### Finding the right biaxial strain in the (0001) plane for a chosen volume per atom in ScGe2SbTe5 (P3m1)

For ScGe2SbTe5 (P3m1), the aim is a volume per atom of 27.1 Å³, within 0.1 Å³. The question is what biaxial strain in the (0001) plane gets there, and LDA calculations in CP2K 2026.2 answer it. Runs are possible at -3, -2, -1 and 0 %, and at no other settings.

To begin with, a calculation at -3 % yields 26.8 Å³. It is well established that stretching a crystal usually gives it more volume. Given that the current value is too low, -1 % is the natural next choice, and it yields 27.5 Å³. A linear estimate puts the target at about -2.1 %. With -2 % as the closest available setting, the calculation returns 27.1 Å³. That meets the target within the tolerance, so no further runs are needed.